# Searching point defects in crystals that contain sulfur for a chosen maximum gap near the Fermi level

Here is our question. Which of 14 point defects in crystals that contain sulfur has a maximum gap near the Fermi level of 0.28 eV, within 0.04 eV? We calculate the maximum gap near the Fermi level for one candidate at a time, using PBEsol in VASP. Earlier calculations give the distance to the site's neighbours of each candidate. The table below lists these values.

```
candidate,crystal structure,defect,mean distance to neighbours (Å)
CdPb4SeS4,Cm,12.5% P,2.831
CdZnS2,Cmc2_1,"25% Sb, −2% biaxial strain in the (10-10) plane",2.746
Zn2HgS3,P3m1,"Se-doped, cell of 36 atoms",2.555
Al2CS,R3m,"As-doped, cell of 28 atoms",2.389
Zn3Se2S,P3m1,"As-doped, cell of 24 atoms",2.395
Bi2SO2,I4/mmm,"P-doped, cell of 25 atoms",2.583
Zn2Cd2SeS3,Cm,"Ga-doped, cell of 32 atoms",2.422
AgGaS2,I-42d,"Ti-doped, cell of 32 atoms",2.322
TiSeS,–,"8.33% Fe, sheet",2.360
CsCSN,Pnma,"B-doped, cell of 32 atoms",1.316
Sb2S3,–,"3.7% I, sheet",3.121
ZnIn2S4,I4_1/amd,"Ga-doped, cell of 28 atoms",2.351
Zn3SeS2,P3m1,"Cl-doped, cell of 24 atoms",2.543
Pb2TeS,R-3m,"Bi-doped, cell of 28 atoms",3.188
```

Here is a useful pattern from earlier results. Among point defects in crystals that contain sulfur, the maximum gap near the Fermi level is mostly smaller when the distance to the site's neighbours is larger. This guides the search.

We start with Ga-doped Zn2Cd2SeS3. The calculation gives 0.99 eV. The value lies above the target. The next candidate should have a larger distance to the site's neighbours. CdZnS2 with 25% Sb has 2.746 Å, and it gives 0.38 eV. A straight line through the last two results puts the target at a distance to the site's neighbours of about 2.799 Å. Of the remaining candidates, CdPb4SeS4 with 12.5% P comes nearest (2.831 Å), and it gives 0.47 eV. The result for CdPb4SeS4 with 12.5% P moved away from the target. This goes against the rule of thumb. So the distance to the site's neighbours is not all that counts. We continue the search. To come down, the next choice is Sb2S3 with 3.7% I, whose distance to the site's neighbours of 3.121 Å is larger. It gives 0.72 eV. The result for Sb2S3 with 3.7% I is a surprise. It lies further from the target, although the distance to the site's neighbours suggested otherwise. The distance to the site's neighbours is not the only factor. The search continues. With the result too high, the search moves to Bi-doped Pb2TeS, whose distance to the site's neighbours is 3.188 Å, a larger value. It yields 0.25 eV. Here we have found the crystal we were looking for. No more candidates need checking.